We look for a crystal with a minimum direct gap of 2.06 eV, allowing 0.10 eV. There are 11 candidates, all crystals of three elements. The calculations use PBEsol in VASP, one candidate at a time.

Each candidate has a known mean nearest-neighbour distance from earlier calculations. See the table.

| candidate | structure | mean nearest-neighbour distance (Å) |
|---|---|---|
| Li7VO6 | R3 | 1.8860 |
| Sc5BN6 | P3m1 | 1.9588 |
| Pb2SeS | C2/m | 2.9812 |
| Cs3Bi2Cl9 | P321 | 2.8714 |
| BAsO4 | I-4 | 1.5128 |
| NaZnP | half-Heusler | 2.6213 |
| Hf3Si3N8 | R3 | 1.8034 |
| NaAlO2 | P6_3/mmc | 1.9772 |
| Al3Ga2P5 | R3m | 2.3612 |
| HfPb2Se4 | I4/mmm | 2.6554 |
| LaLuO3 | P-6m2 | 2.2888 |

Among crystals of three elements, earlier results link mean nearest-neighbour distance and minimum direct gap. A larger mean nearest-neighbour distance mostly means a smaller minimum direct gap. We pick candidates on that basis.

We begin with Pb2SeS and get 0.18 eV. Too low. Next is LaLuO3, whose mean nearest-neighbour distance is smaller (2.2888 Å). The result is 2.02 eV. This crystal matches the target. The search ends.